This entry records a search over biaxial strain in the (0001) plane for ZnHgSeS (R3m). The target is a density of 6.48 g/cm³, within 0.01 g/cm³, and each run is a PBEsol calculation in SIESTA. The available runs cover -1, -0.5, 0, +0.5 and +1 % and nothing in between.

The first run, at +1 %, gives 6.38 g/cm³. With the value too low, I used what is known from physics: stretching a crystal usually lowers its density. That pointed me to 0 %, and the run gave 6.45 g/cm³. The linear estimate from the last two points is −0.43 %. I take −0.5 % as the nearest available setting. It gives 6.48 g/cm³. This lies close enough to the target of 6.48 g/cm³, and I stopped after three runs.

All runs described above are listed below in the order I made them.

```json
[
  {"strain (%)": 1, "density (g/cm³)": 6.38},
  {"strain (%)": 0, "density (g/cm³)": 6.45},
  {"strain (%)": -0.5, "density (g/cm³)": 6.48}
]
```